Which of 9 crystals that contain lithium has a maximum zone-centre phonon frequency without LO shift of 603.9 cm⁻¹, within 20.0 cm⁻¹? We calculate the maximum zone-centre phonon frequency without LO shift for one candidate at a time with r2SCAN in the unnamed code. Earlier calculations give the mean nearest-neighbour distance of each candidate, as listed below.

```
candidate,structure,mean nearest-neighbour distance (Å)
Li2GeF6,P321,1.84
LiNbSe3,R3c,2.47
LiAlO2,P4_12_12,1.80
LiTaO3,R3c,1.94
Li2HfF6,P-31m,2.01
Li2O,antifluorite,1.98
LiNbO3,R3c,1.91
Li2SnF6,P321,1.96
LiNbS3,R3c,2.35
```

The choice is guided by earlier results for crystals that contain lithium: those whose mean nearest-neighbour distance is larger mostly have a maximum zone-centre phonon frequency without LO shift that is lower.

We begin with LiNbO3, whose maximum zone-centre phonon frequency without LO shift comes out as 888.9 cm⁻¹.

That is too high, so we turn to a crystal with a larger mean nearest-neighbour distance: LiNbS3, whose mean nearest-neighbour distance is 2.35 Å. It gives 453.4 cm⁻¹.

With the result below the target, we try Li2HfF6, whose mean nearest-neighbour distance of 2.01 Å is smaller. Its result is 590.6 cm⁻¹.

This crystal fits the target of 603.9 cm⁻¹, which ends the search.